Finding a wanted minimum direct gap among crystals that contain oxygen

We search 12 crystals that contain oxygen for one with a minimum direct gap of 2.9 eV, within 0.1 eV. Each candidate is calculated in turn with PBE+D3(BJ) in CP2K 2026.2. Here are the mean nearest-neighbour distances of the candidates, from calculations done before.

| candidate | mean nearest-neighbour distance (Å) |
|---|---|
| K3BrO (Pm-3m) | 2.8070 |
| BaMgCdTeO6 (F-43m) | 2.1512 |
| KTlO2 (R-3m) | 2.4522 |
| SiSn3O8 (Cmmm) | 1.9241 |
| Mg2As2O7 (C2/m) | 1.7786 |
| Cu2O (Pn-3m) | 1.8511 |
| ZnO (P6_422) | 2.0195 |
| GeO2 (I-4m2) | 1.7682 |
| ZnSO4 (F-43m) | 1.5601 |
| ZnPbO2 (P4/nmm) | 2.1917 |
| CaH2O2 (P-3m1) | 1.2560 |
| SiGeO4 (C2) | 1.6861 |

Among crystals that contain oxygen, a larger mean nearest-neighbour distance has in earlier results mostly gone with a smaller minimum direct gap, and we use this to pick the next candidate.

The first candidate is BaMgCdTeO6, and its minimum direct gap comes out as 0.2 eV.

This is too low, so we go to a crystal with a smaller mean nearest-neighbour distance: ZnSO4, whose mean nearest-neighbour distance is 1.5601 Å. It gives 4.0 eV.

Linear estimation from the last two results points to a mean nearest-neighbour distance of about 1.7312 Å. Next is GeO2, closest at 1.7682 Å, giving 3.6 eV.

We need a lower value, so we choose SiSn3O8 with its larger mean nearest-neighbour distance of 1.9241 Å. It gives 0.7 eV.

A straight line through the last two results puts the target at a mean nearest-neighbour distance of about 1.8058 Å. Of the crystals left, Mg2As2O7 comes nearest, at 1.7786 Å, and gives 2.9 eV.

The search ends here, since this crystal is the one sought.